The isotropic strain at which YSi (rock salt) attains a chosen volume per atom

For YSi (rock salt), we searched for the isotropic strain that brings the volume per atom to 23.03 Å³, allowing a deviation of 0.06 Å³, using r2SCAN as implemented in the unnamed code. Runs are available at -2.68, -2.29, -1.88, 0 and +5.73 % and at no other settings.

Our first calculation was done at −1.88 %. It yields 23.45 Å³. The value so far is too high. Since a stretched lattice has more volume per atom, the next run moved to −2.68 %, which gave 22.88 Å³. A straight line through the last two runs reaches the target at about −2.47 %. The nearest available setting is −2.29 %, which gives 23.16 Å³. Between −2.68 % and −2.29 %, two neighbouring settings, the result passes through 23.03 Å³, yet neither run is within the tolerance. We therefore report −2.29 % as the closest, at 23.16 Å³, and note that linear interpolation gives about −2.47 %.